# Finding one of the crystals of two elements with the wanted cohesive energy

We set out to find which of 17 crystals of two elements has a cohesive energy of 6.4 eV/atom, within 0.1 eV/atom, calculating the cohesive energy with AFQMC in the unnamed plane-wave code for one candidate at a time. We took the crystal structures as relaxed earlier with r2SCAN. Below, each candidate appears with its mean atomic mass, which was available from the outset.

```
candidate,structure,mean atomic mass (u)
BSb,wurtzite,66.28
BaC2,C2/m,53.78
MgSe,wurtzite,51.64
TeO3,R-3c,43.90
MgSe,NiAs type,51.64
SrO,NiAs type,51.81
CaF2,rutile,26.02
GaP,zinc blende,50.35
AlP,zinc blende,28.98
Ga2Se3,Imm2,75.27
SiO2,rutile,20.03
GaN,wurtzite,41.87
SiN,Pnnm,21.05
SnSe2,I-42d,92.22
MgSe,rock salt,51.64
SrO2,I4/mmm,39.87
InP,zinc blende,72.90
```

Since earlier work on crystals of two elements found that a higher mean atomic mass usually accompanies a lower cohesive energy, the candidates were chosen with this in mind. A first calculation, for TeO3, yielded a cohesive energy of 3.6 eV/atom. With the value below the target, we moved to SiO2, whose mean atomic mass of 20.03 u is lower, and found 6.4 eV/atom. The search therefore stopped with this crystal as the one being looked for.